## AlCu6Ir (R-3m): the biaxial strain in the (0001) plane required for a prescribed volume per atom

To determine at which biaxial strain in the (0001) plane the volume per atom of AlCu6Ir (R-3m) comes to 11.639 Å³ (within 0.020 Å³), we performed a series of LDA calculations with VASP. Runs can be carried out only at -3, -2, -1 and 0 %, with no intermediate settings.

At -3 %, the initial run returns 11.374 Å³. So far the value is too low. It is known that stretching a crystal usually gives it more volume, and the search therefore continues with -1 %, for which we obtain 11.626 Å³. With this result inside the tolerance, the search stops, having taken two runs in total.